The bulk modulus of Ga3AsP2 (Cc) as a function of share of Ga replaced by In

The aim is to find the share of Ga replaced by In that brings the bulk modulus of Ga3AsP2 (Cc) to 53.94 GPa, to within 0.50 GPa. Calculations use PET-OMat-S in UPET. We can run at 33.3, 66.7, 83.3 and 100 % only.

Starting at 33.3 %, the calculation yields 63.41 GPa. Because the first run already sat at one end of the range and came out too high, the search can only move to one side. With 83.3 %, the result is 56.48 GPa. The direction was right, so we push on to 100 %, which gives 54.07 GPa. That is close enough to the target of 53.94 GPa, and the search stops here.